The target is a minimum direct gap of 2.921 eV, within 0.030 eV. There are 8 sheets that contain bismuth to choose from. Each is calculated in turn with PBEsol+D3(BJ) in SIESTA.

The table below shows the mean nearest-neighbour distance for each candidate. The values come from earlier calculations.

| candidate | form | mean nearest-neighbour distance (Å) |
|---|---|---|
| BiSbTe3 | 3 layers | 3.049 |
| Bi2S3 | turned 180°, S over Bi | 2.770 |
| LiBiBr2Cl2 | 3 layers | 2.656 |
| BiSbSe3 | single layer | 2.861 |
| Bi3SbTe6 | single layer | 3.042 |
| Bi2Se3 | 3 layers | 2.895 |
| Bi2Te3 | 2 layers | 3.081 |
| BiSbTe2Se | 3 layers | 2.974 |

Earlier results for sheets that contain bismuth show a trend. Those with a larger mean nearest-neighbour distance mostly have a smaller minimum direct gap. We use this to guide the choice.

We start with BiSbSe3, which gives 1.149 eV.

Since the value is too low, we move to a smaller mean nearest-neighbour distance. The candidate is LiBiBr2Cl2 (2.656 Å), which gives 2.901 eV.

This matches the target of 2.921 eV. The search stops with this crystal.